Minimum direct gap of TiNiSn (half-Heusler) as a function of biaxial strain in the (001) plane

For TiNiSn (half-Heusler), the biaxial strain in the (001) plane is sought at which the minimum direct gap equals 1.024 eV, with a tolerance of 0.010 eV. The values are obtained from calculations with LDA in Elk. The calculations rest on crystal structures obtained beforehand by relaxation with PBE. Only the settings 0, +0.75, +1.5 and +2.25 % are accessible to calculation.

An initial calculation at 0 % yields 1.161 eV. The search began at the edge of the range of settings, where the computed value proved too high. All remaining candidates lie on a single side, and among them +1.5 % is examined next, with a result of 1.050 eV. Since the previous change was in the right direction but too small, the setting is advanced to +2.25 %, where the result is 0.995 eV. Although the results for the adjacent settings +1.5 % and +2.25 % enclose the target of 1.024 eV, both lie outside the tolerance. Of the two, +1.5 % gives the closer value, 1.050 eV. On a linear interpolation the target would be reached at about +1.85 %.